Using SevenNet with SevenNet-0, we looked for the biaxial strain in the (11-20) plane at which TiO2 (P6_222) attains a volume per atom of 19.83 Å³, accepting results within 0.05 Å³. Runs are available at -4.5, -3, -1.5 and 0 % and at no other settings.

Beginning at 0 %, we find 20.14 Å³. The value so far is too high. Since stretching a crystal usually gives it more volume, the next run moved to -3 %, which gave 19.73 Å³. The results at -3 % and 0 % lie on either side of the target, so -1.5 %, which lies between them, is the next setting to try. It gives 19.96 Å³. The search ends without a match. Settings -3 % and -1.5 % are neighbours, and their results bracket the target of 19.83 Å³ without either falling within the tolerance. The closest is -3 %, with 19.73 Å³. Interpolating linearly between them puts the target at roughly -2.3 %.